One of 12 crystals that contain silicon is to be identified whose band gap comes to 5.68 eV, within 0.20 eV. The candidates are calculated in turn with HSE06 in VASP 6.6.1. Before these calculations, the structures were relaxed with r2SCAN. For all candidates the mean atomic mass is available in advance. It is listed below.

| candidate | structure | mean atomic mass (u) |
|---|---|---|
| Si11Ge | P3m1 | 31.80 |
| SiF3 | Fm-3m | 21.27 |
| SiSnAs2 | I-42d | 74.16 |
| BaSi2 | CdI2 type | 64.50 |
| SiGe3 | R3m | 61.49 |
| W2Mo4Si3 | C2 | 92.86 |
| Hf2NbSiC4 | P3m1 | 65.75 |
| Ta3SiGe4 | P-43m | 107.68 |
| Si9Sn | I-4 | 37.15 |
| AlSiP | P3m1 | 28.68 |
| TiSi2C3 | P6_3mc | 23.34 |
| Hf3SiO8 | Immm | 57.63 |

The selection relies on a trend found earlier for crystals that contain silicon: a higher mean atomic mass mostly accompanies a smaller band gap.

The first candidate is TiSi2C3, whose band gap comes out as 1.88 eV.

Being below the target, the result points to a crystal with a lower mean atomic mass. For SiF3, with 21.27 u, the calculation gives 5.62 eV.

This crystal is therefore the one sought, and the search ends.